Search for the biaxial strain in the (001) plane that gives HfO2 (Pca2_1) the wanted density

For HfO2 (Pca2_1), the biaxial strain in the (001) plane was sought at which the calculated density equals 10.25 g/cm³ within 0.02 g/cm³. All runs used PBEsol in VASP. At 0, +1, +2 and +3 %, and at no other setting, runs could be performed.

The search begins at 0 %, where the result is 10.70 g/cm³. It is known that stretching a crystal usually lowers its density. With the current value too high, +2 % is chosen next and yields 10.41 g/cm³. A straight line through the last two runs reaches the target at about +3.1 %. The nearest available setting is +3 %, which gives 10.26 g/cm³. The result meets the target of 10.25 g/cm³ within the tolerance, which ends the search.